At which biaxial strain in the (001) plane does the minimum direct gap of ScPO4 (I-4) reach 6.73 eV, within 0.01 eV? Calculations with HSEsol in the unnamed code answer this. These calculations start from structures already relaxed with PBE. We can run at 0, +0.8, +1.6 and +2.4 %. No other settings are possible.

We start at 0 %. The result is 6.81 eV. The first run sat at the edge of the available settings. Its value came out too high. All remaining candidates lie on one side, and +1.6 % is next. It yields 6.73 eV. This is close enough to the target of 6.73 eV. The search is complete.